**Identifying, among crystals of space group P4/nmm, a crystal with a specified entropy at 298 K**

To find a crystal with an entropy at 298 K of 26.8 J/(K·mol of atoms), within 0.8 J/(K·mol of atoms), among 8 crystals of space group P4/nmm, the candidates are calculated successively with PBEsol in VASP. The following table lists the candidates together with their known mean atomic mass.

| candidate | mean atomic mass (u) |
|---|---|
| TaMoN | 96.97 |
| KCdBi | 120.16 |
| LiBeP | 15.64 |
| NaZnP | 39.78 |
| BaAgTeF | 97.95 |
| CaZnSbF | 61.55 |
| KCdAs | 75.48 |
| SrZnPF | 50.74 |

The choice is guided by a trend in earlier results for crystals of space group P4/nmm: those with a higher mean atomic mass mostly show a higher entropy at 298 K.

For KCdBi, the first candidate, the calculation yields 50.2 J/(K·mol of atoms). The result lies above the target. A candidate with a lower mean atomic mass is therefore selected, namely NaZnP, at 39.78 u, and its calculation yields 32.1 J/(K·mol of atoms). A straight line through the last two results places the target at a mean atomic mass of about 16.24 u. Of the remaining candidates, LiBeP comes closest, with 15.64 u, and gives 17.7 J/(K·mol of atoms). On the basis of the results obtained so far and the criterion that guided the search, the desired crystal would be expected to have a mean atomic mass between 15.64 u and 39.78 u. None of the remaining candidates falls within this interval, and the search therefore ends without a match. The closest result was that of NaZnP, at 32.1 J/(K·mol of atoms).